## Selection among crystals that contain oxygen by minimum direct gap

Problem: from 8 crystals that contain oxygen, find a crystal with a minimum direct gap of 4.180 eV (tolerance 0.100 eV). The minimum direct gap is computed with rev-vdW-DF2 in VASP 6.6.1 for one candidate at a time. The following table gives the known mean atomic mass of every candidate.

```
candidate	mean atomic mass (u)
H2O (C222_1)	6
PbO (zinc blende)	112
SnPb3O4 (P4mm)	101
P2O3 (Fd-3m)	22
SrCdTeO (Cmcm)	86
WBr2O2 (Pmma)	75
PbSeO3 (P2_1/m)	67
PbO (P6_3mc)	112
```

For crystals that contain oxygen, earlier results suggest that a higher mean atomic mass usually comes with a smaller minimum direct gap, so the choice follows that trend. The calculation for PbO (P6_3mc), the first candidate, gives a minimum direct gap of 1.362 eV. A candidate with a lower mean atomic mass should bring the value up. The next one is PbSeO3, whose mean atomic mass is 67 u, and it gives 2.873 eV. From a linear estimate, the target corresponds to a mean atomic mass of roughly 28 u. We therefore calculate P2O3, whose mean atomic mass of 22 u is nearest to this, and obtain 4.153 eV. Its result lies within the tolerance, so this is the crystal that was looked for.